### Tuning the minimum direct gap of Zn4TeSeS2 (P3m1) by strain along [0001] under uniaxial stress

At which strain along [0001] under uniaxial stress the minimum direct gap of Zn4TeSeS2 (P3m1) reaches 0.90 eV, within 0.01 eV, is determined below by a series of r2SCAN calculations in VASP. The available runs are restricted to the settings -2, -1, 0, +1 and +2 %.

The search starts at 0 %, where the result is 0.78 eV. As the value is too low and its dependence on the setting is not yet known, the next run is placed at +2 %. It gives 0.62 eV.

The last step led away from the target, so the search turns to the other side, at -1 %, which yields 0.84 eV. A linear estimate from the last two runs places the target near -1.8 %. The closest setting available, -2 %, yields 0.90 eV. This lies within the tolerance, and the search is complete after four runs.